Goal for Sb2AsPF (C2/m): find the biaxial strain in the (001) plane that gives a strain normal to the plane of −1.5 %, to within 0.2 %. Runs are done in VASP at the PBE+D3(BJ) level. Calculations are limited to -2, -1, +1 and +2 %.

Starting at +1 %, the calculation gives −0.7 %. A crystal that is stretched in a plane usually gets thinner across it. With the value too high, that points to +2 % as the next setting. Result: −1.5 %. Close enough to −1.5 %. Stopped after two runs.